There are 11 crystals of space group I4/mmm to choose from. We want one with a density of 3.4 g/cm³, give or take 0.2 g/cm³. We calculate one candidate at a time with r2SCAN in the unnamed code. The table below gives the known mean atomic mass of every candidate.

\begin{tabular}{lr}
\hline
candidate & mean atomic mass (u) \\
\hline
Ba2MnMoO6 & 52 \\
InNi4Sn2Sb & 89 \\
AlHg2 & 143 \\
AlCu5Hg2 & 93 \\
C & 12 \\
TaNb2W5 & 161 \\
V2W & 95 \\
Nd2CuO4 & 59 \\
In4Ag & 113 \\
Y2SeO2 & 58 \\
LaNi2Si2 & 62 \\
\hline
\end{tabular}

The choice was guided by earlier results for crystals of space group I4/mmm. In that group, those with a higher mean atomic mass mostly have a higher density.

Our first candidate is Y2SeO2, with a calculated density of 5.4 g/cm³.

The result is above the target. The next candidate should have a lower mean atomic mass. We choose Ba2MnMoO6, at 52 u. It gives 6.3 g/cm³.

Ba2MnMoO6 did not behave as expected. Its result is further from the target. This shows that mean atomic mass is not the only factor. We keep searching. Since the result is too high, we look for a lower mean atomic mass. C has 12 u. Its result is 3.3 g/cm³.

That matches the target of 3.4 g/cm³ within the tolerance. The search ends with this crystal.